This entry records a search among 11 crystals of four elements for a bulk modulus of 58 GPa, within 1 GPa. I run Stillinger-Weber in LAMMPS 22 Jul 2025 for one candidate at a time. I list the mean nearest-neighbour distance of each candidate here, as known from earlier calculations.

| candidate | structure | mean nearest-neighbour distance (Å) |
|---|---|---|
| Zn3CdSe3S | R3m | 2.4307 |
| Cd4HgTe4S | Imm2 | 2.6938 |
| Cd4Te2SeS | P3m1 | 2.6472 |
| Zn3CdHg2Se6 | Cm | 2.5064 |
| Hg10TeSe8S | Cm | 2.6207 |
| Zn3CdTe3Se | Pmm2 | 2.5747 |
| Zn6TeSe3S2 | Cm | 2.4181 |
| ZnCd3Te2Se2 | Cmm2 | 2.5962 |
| Zn2CdTe2S | Cm | 2.4983 |
| ZnCdHg2Te4 | I-42m | 2.7120 |
| Zn2Cd2HgS5 | R3m | 2.4123 |

Among crystals of four elements, a larger mean nearest-neighbour distance has mostly gone with a lower bulk modulus in earlier results, so I let that guide which candidate to try.

The first candidate is Zn6TeSe3S2, and its bulk modulus comes out as 81 GPa. To bring the value down I go to a larger mean nearest-neighbour distance: Hg10TeSe8S at 2.6207 Å gives 52 GPa. The last two results define a straight line that reaches the target at a mean nearest-neighbour distance of about 2.5788 Å. Of the candidates not yet calculated, Zn3CdTe3Se (2.5747 Å) is closest, and its result is 54 GPa. Drawing a straight line through the two most recent results, the target corresponds to a mean nearest-neighbour distance of roughly 2.4827 Å. Of the candidates left, Zn2CdTe2S (2.4983 Å) is nearest, and its result is 68 GPa. That is too high, so I take a crystal with a larger mean nearest-neighbour distance: Zn3CdHg2Se6, with 2.5064 Å. It gives 61 GPa. This entry ends the search. Judging by the computed values and the rule I followed, the target crystal would need a mean nearest-neighbour distance from 2.5064 Å to 2.5747 Å. I could not find an untried candidate within those bounds. Of all results, Zn3CdHg2Se6's 61 GPa was the closest.